A value of the share of Se replaced by S is sought for which CdSe (zinc blende) has a mean nearest-neighbour distance of 2.4926 Å, within 0.0050 Å. The mean nearest-neighbour distance is calculated with PBEsol+D3(BJ) using GPAW 26.7.0. Calculations are available only at the settings 0, 25, 50, 75 and 100 %.

At 0 %, a value of 2.6024 Å is obtained. The first run was made at an extreme of the available settings, and the value obtained was too high. Only the settings on one side therefore remain, and 25 % is taken next. It gives 2.5434 Å. On a straight line through the last two results the target lies near 47 %. This is approximated by 50 %, which gives 2.5281 Å. The result moved toward the target without reaching it. Continuing to 75 % gives 2.5121 Å. The direction is correct, but a larger step is needed. At 100 %, a value of 2.4954 Å is found. The result agrees with the target, 2.4926 Å, to within the tolerance. The search is therefore stopped.